It is to be determined at which biaxial strain in the (0001) plane a volume per atom of 13.840 Å³ ± 0.020 Å³ is obtained for MnFe5Se6 (P-3m1). LDA calculations are run in the unnamed plane-wave code for this. Only the settings -1.2, 0, +1.2 and +2.4 % can be used for the runs.

A first run at -1.2 % gives 13.409 Å³.
It is known that stretching a crystal usually gives it more volume. With the current value too low, the search was therefore moved to +1.2 %, which gave 13.772 Å³.
The last step went the right way but not far enough, so +2.4 % is tried next. It gives 13.843 Å³.
With 13.843 Å³ at +2.4 %, the target is reached. The search took three runs.